Matching a wanted work function among films that contain germanium

We look among 11 films that contain germanium for a work function of 4.198 eV, within 0.040 eV. The work function is computed for a single candidate at a time, using PBE in VASP 6.6.1. Earlier calculations give the mean nearest-neighbour distance of each candidate. The table lists them.

```json
[
  {"candidate": "YPdGe(110)", "crystal structure": "half-Heusler", "film": "9.1 Å", "mean nearest-neighbour distance (Å)": 2.64},
  {"candidate": "Zr2Pt2SiGe(11-20)", "crystal structure": "R3m", "film": "6.5 Å", "mean nearest-neighbour distance (Å)": 2.57},
  {"candidate": "HfVGe(001)", "crystal structure": "I4/mmm", "film": "14.4 Å", "mean nearest-neighbour distance (Å)": 2.65},
  {"candidate": "EuGe2(11-20)", "crystal structure": "P6/mmm", "film": "8.8 Å", "mean nearest-neighbour distance (Å)": 2.76},
  {"candidate": "Ti2Ni2SiGe(100)", "crystal structure": "Pmn2_1", "film": "3.7 Å", "mean nearest-neighbour distance (Å)": 2.38},
  {"candidate": "HfTiSi3Ge(100)", "crystal structure": "C2", "film": "4.3 Å", "mean nearest-neighbour distance (Å)": 2.48},
  {"candidate": "CeCuAgGe2(100)", "crystal structure": "I-4m2", "film": "4.2 Å", "mean nearest-neighbour distance (Å)": 2.60},
  {"candidate": "AlPt2Ge3(100)", "crystal structure": "–", "film": "12 Å, Al at the surface", "mean nearest-neighbour distance (Å)": 2.48},
  {"candidate": "ZrSiGe(010)", "crystal structure": "Fdd2", "film": "6.8 Å", "mean nearest-neighbour distance (Å)": 2.64},
  {"candidate": "LuAuGe(11-20)", "crystal structure": "P6_3mc", "film": "6.7 Å", "mean nearest-neighbour distance (Å)": 2.76},
  {"candidate": "W3Si5Ge(010)", "crystal structure": "Fmm2", "film": "20.7 Å", "mean nearest-neighbour distance (Å)": 2.57}
]
```

Earlier results give a useful hint, at least for films that contain germanium. The mean nearest-neighbour distances and work functions mostly move in opposite directions. So a candidate with a larger mean nearest-neighbour distance likely has a smaller work function.

First up is ZrSiGe(010), with a work function of 3.557 eV. That is too low. So the next crystal should have a smaller mean nearest-neighbour distance. We pick HfTiSi3Ge(100), with 2.48 Å. It gives 4.222 eV. So the search has found its crystal. It took two runs.